I want to know at which biaxial strain in the (0001) plane the strain normal to the plane of SnS2 (CdI2 type) comes to -1.23 %, within 0.10 %. To find out, I run MACE-MPA-0+D3(BJ) calculations in MACE. I can only run the calculation at the following settings: -1.6, -0.8, +0.8 and +1.6 %.

At -0.8 % the calculation gives 0.52 %. My result is too high at this point. Since a crystal that is stretched in a plane usually gets thinner across it, the next setting should be +0.8 %. It gives -0.63 %.

A straight line through the last two runs reaches the target at about +1.63 %. The nearest setting available is +1.6 %, which gives -1.17 %. This is within the tolerance, so the search ends here.

The table below lists all the runs I have just described, in the order in which I made them.

| strain (%) | normal strain (%) |
|---|---|
| -0.8 | 0.52 |
| 0.8 | -0.63 |
| 1.6 | -1.17 |